Which of the 14 crystals that contain gallium has a minimum direct gap of 3.713 eV? A result within 0.100 eV is accepted, and the minimum direct gap is obtained for each candidate separately from HSE06@PBE calculations in GPAW 26.7.0. The geometries were taken from an earlier relaxation carried out with PBEsol. The search is guided by the mean atomic mass, which is known for each candidate and given in the table below.

```
candidate,mean atomic mass (u)
Ga4AsP3 (Amm2),55.8
AlGa5N6 (R3),38.3
AlGa2N3 (I-4m2),34.7
Li5GaTeN2 (P4/mmm),28.9
Al2GaInS6 (Cm),43.1
AlGa3O6 (Pm),33.2
AlGaSbP (R3m),62.4
Ga3In5S8 (C2),65.0
Mg2Ga3InO8 (R-3m),35.8
Ga3In2P5 (C2),59.4
AlGa2InP4 (Amm2),50.6
Na2AlGaO4 (C2/m),25.8
Ba2LiGaO4 (P4/mmm),51.9
Al6GaInN8 (Pm),28.7
```

Among crystals that contain gallium, a higher mean atomic mass has mostly been found to go with a smaller minimum direct gap. The choice of candidates is guided accordingly. AlGa5N6 is calculated first. The result is 3.598 eV. Since the result falls short of the target, the next candidate should have a lower mean atomic mass. AlGa2N3 is chosen (34.7 u), and 3.774 eV is obtained. The search is concluded here, as this crystal gives the required value.